**Locating a target effective hole mass among single layers that contain sulfur**

The question is which of 10 single layers that contain sulfur has an effective hole mass of 0.53 mₑ, within 0.01 mₑ. The effective hole mass is calculated for one candidate at a time with GLLB-SC in GPAW 26.7.0. Before these calculations, all structures were relaxed with r2SCAN+D3(BJ).

Each candidate's band gap, known from earlier calculations, appears in the following table.

| candidate | band gap (eV) |
|---|---|
| W2TeSe2S | 2.0 |
| GaS | 4.0 |
| ZrHfTiS6 | 1.7 |
| ZrHfS4 | 2.4 |
| ZnPS3 | 3.8 |
| Hf2TiS6 | 1.4 |
| WMoTe2S2 | 1.8 |
| HfS2 | 2.5 |
| W3SeS5 | 2.4 |
| W2Se3S | 2.2 |

The choice draws on earlier results for single layers that contain sulfur: those with a larger band gap mostly show a larger effective hole mass.

For W2TeSe2S, the first candidate, the effective hole mass comes out as 0.47 mₑ. This is too low, so a crystal with a larger band gap is next: ZrHfS4, with 2.4 eV. It gives 0.31 mₑ. Contrary to expectation, the value for ZrHfS4 is further from the target, showing that the band gap is not the only factor. The search continues from here. With the result too low, HfS2 is chosen for its larger band gap of 2.5 eV. It yields 0.30 mₑ. Moving away from the target, the result for HfS2 goes against the rule of thumb, and the band gap is evidently not all that counts. The search goes on. With the result too low, ZnPS3 is chosen for its larger band gap of 3.8 eV. It yields 0.54 mₑ. This crystal is the one the search was looking for, found after four runs.